**Adjusting strain along [0001] under uniaxial stress to reach a target mean nearest-neighbour distance in Al3GaAsP3 (R3m)**

The aim of this series is to determine at which strain along [0001] under uniaxial stress the mean nearest-neighbour distance of Al3GaAsP3 (R3m) reaches 2.416 Å, within 0.001 Å. Calculations with GFN1-xTB in tblite 0.8.0 are used to answer this. The available settings are limited to 0, +1, +2 and +3 %, and calculations at intermediate values are not possible.

The initial run was made at 0 % and produced 2.397 Å. Because stretching a crystal usually moves its atoms apart, a value that is too low indicates which side of the range to pursue. The run at +1 % was chosen on that basis and yields 2.403 Å. A straight line through the last two runs reaches the target at about +3.2 %. The nearest available setting is +3 %, which gave 2.416 Å. This value agrees with the target of 2.416 Å within the tolerance, and the search ends here.